**Finding the pressure that gives NaF (rock salt) a chosen density**

The goal here is to find the pressure at which NaF (rock salt) has a density of 3.17 g/cm³, within 0.02 g/cm³. We answer this with r2SCAN, using VASP 6.6.1. You may choose only among 0, 3, 6 and 9 GPa, since no other settings can be run.

A first calculation at 0 GPa yields 2.90 g/cm³. To correct a value that is too low, we use the fact that pressure raises the density. This leads to 3 GPa, and the run gives 3.05 g/cm³. From the last two runs, a linear estimate gives about 5.4 GPa. The run at 6 GPa, the nearest setting available, yields 3.17 g/cm³. With this result close enough to 3.17 g/cm³, the search ends after three runs.